The aim here is to find the biaxial strain in the (0001) plane at which WSe2 (P6_3/mmc) attains a mean nearest-neighbour distance of 2.519 Å, to within 0.001 Å. The answer comes from calculations with LDA, run in Quantum ESPRESSO. Within this study, a crystal can be computed at -1.2, 0, +1.2 and +2.4 % only.

At 0 %, the starting point, the calculation returns 2.511 Å. It is well established that stretching a crystal usually moves its atoms apart. As the current result was too low, the setting +1.2 % was the sensible next choice, and it returned 2.518 Å. The search is complete after two runs: at +1.2 % the value is 2.518 Å, within the tolerance.